### Density of Al2SbAs (R3m) as a function of biaxial strain in the (0001) plane

At which biaxial strain in the (0001) plane does Al2SbAs (R3m) attain a density of 3.903 g/cm³, within a tolerance of 0.009 g/cm³? Calculations with PBE+D3 in CP2K 2026.2 are used to answer this. Calculations are available only at the following settings: -1.6, -0.8, 0, +0.8 and +1.6 %.

An initial calculation at +1.6 % yields 3.859 g/cm³.

With the value too low, the relation that stretching a crystal usually lowers its density determines the side on which to continue. The run at 0 % returns 3.952 g/cm³.

A straight line through the last two runs reaches the target at about +0.84 %. The nearest available setting is +0.8 %, which gives 3.905 g/cm³.

The result matches the target within the tolerance, and the workflow stops after three runs.

The following table records every run described above, in the order of execution.

```
strain (%),density (g/cm³)
1.6,3.859
0,3.952
0.8,3.905
```